Identifying crystals of space group Pm-3m with a target bulk modulus

Which of 12 crystals of space group Pm-3m has a bulk modulus of 83 GPa, within 3 GPa? To answer this, the bulk modulus is calculated candidate by candidate at the PBE level using SIESTA. The volume per atom of each candidate, known from earlier calculations, is listed below.

```
candidate  volume per atom (Å³)
Sc3TlC                    18.98
Ba4Se3S                   36.39
Li4I3Br                   25.68
K4HBr3                    35.60
RbK3H4                    24.47
Mg3ZnO4                    9.90
S                         17.40
Mg3InB                    20.22
Li3InB                    16.65
SiPb3O                    25.62
Sc3AlC                    18.42
Mg3GaAs                   25.74
```

Among crystals of space group Pm-3m, previous calculations show that a larger volume per atom generally accompanies a lower bulk modulus. The selection is informed by this correlation.

The initial calculation, for Ba4Se3S, returns a bulk modulus of 38 GPa. Since the result lies below the target, the next candidate should have a smaller volume per atom. The choice is Mg3GaAs (25.74 Å³), giving 33 GPa. The result for Mg3GaAs moved away from the target, contrary to the rule of thumb, indicating that the volume per atom alone does not determine the outcome. The search therefore continues. With the value too low, a smaller volume per atom is sought, and S (17.40 Å³) is selected. It returns 84 GPa. This crystal thus satisfies the target, and the search ends after three runs in total.